**Tuning the in-plane stress of La2Ni7 (R-3m) by biaxial strain in the (0001) plane**

Goal: find the biaxial strain in the (0001) plane at which the in-plane stress of La2Ni7 (R-3m) equals −5.413 GPa to within 0.500 GPa. Method: PBEsol calculations in VASP. Runs can be done at -2, -1, +1 and +2 %, and at no other setting.

The first setting tried is +1 %, which gives 2.278 GPa. At this point the result is too high. It is known that more stretching needs more tensile stress. Applying this, the next setting is −1 %, and the run gives −2.507 GPa. The linear estimate from the last two runs is about −2.2 %. At −2 %, the nearest available setting, the result is −5.249 GPa. This is within the tolerance, so the search ends.

Here are all the runs from the steps above, in the order in which they were made.

<table>
<tr><th>strain (%)</th><th>in-plane stress (GPa)</th></tr>
<tr><td>1</td><td>2.278</td></tr>
<tr><td>−1</td><td>−2.507</td></tr>
<tr><td>−2</td><td>−5.249</td></tr>
</table>